Which of the films with (001) faces has the required work function

We searched 9 films with (001) faces for a work function of 2.516 eV (tolerance 0.070 eV), calculating one candidate after another with rev-vdW-DF2 in CP2K.

Previous calculations provide the mean nearest-neighbour distance for every candidate, listed below.

```
candidate       crystal structure                     film  mean nearest-neighbour distance (Å)
RuGe(001)                   P2_13                    7.3 Å                                2.486
MoSiGe(001)                     –   8 Å, Ge at the surface                                2.619
Ga4Au3Sn8(001)                  –  10 Å, Ga at the surface                                2.711
ZrN(001)                rock salt                    6.8 Å                                2.236
VPt2(001)                    Immm                   12.6 Å                                2.694
HfTaNbGe6(001)                  –  14 Å, Hf at the surface                                2.694
Cu2Sb(001)                      –  12 Å, Sb at the surface                                2.633
HgPbS2(001)                     –  12 Å, Hg at the surface                                2.824
HfTiN2(001)                  Pmmn                   12.5 Å                                2.132
```

For films with (001) faces, earlier results show that a larger mean nearest-neighbour distance mostly goes with a larger work function. The choice of candidate follows this.

1. Starting with HfTaNbGe6(001), we obtain 4.136 eV.
2. The result is above the target, so we moved to ZrN(001), whose mean nearest-neighbour distance is smaller at 2.236 Å. It gives 2.483 eV.

That identifies the crystal sought, and no further candidates are needed.